### Data on MgAl2O4 (spinel): lattice parameter a versus pressure

The aim here is to find the pressure at which the lattice parameter a of MgAl2O4 (spinel) reaches 8.072 Å within 0.003 Å, using rigid-ion Morse calculations in LAMMPS 22 Jul 2025. Runs are available at 0, 1.5, 3 and 4.5 GPa and at no other settings, which means the setting in question can only be one of these.

A first calculation at 3 GPa yields 8.035 Å. It is known that pressure usually shortens the lattice parameters. With the current value too low, this pointed the search toward 1.5 GPa, and the run there gave 8.053 Å.

A linear estimate from the last two results places the target near -0.1 GPa. The closest setting available is 0 GPa, where the value is 8.072 Å. The run at 0 GPa, with 8.072 Å, meets the target of 8.072 Å, and the search ends after three runs.